## Finding the biaxial strain in the (10-10) plane that gives HfTi2Pb3O9 (P-3m1) a chosen minimum direct gap

My aim was to find the biaxial strain in the (10-10) plane for which the minimum direct gap of HfTi2Pb3O9 (P-3m1) comes to 2.176 eV with an accuracy of 0.010 eV. I did this with PBE in CP2K. Runs were possible only at -3, -2, -1 and 0 %, so I had to choose from these values.

At 0 %, where I began, the value came out as 2.236 eV.

The starting setting was already at the limit of the range, and the value was too high, so only one direction was left to search. The run with −1 % gave 2.182 eV.

The result is within the tolerance, which ended the search after two runs.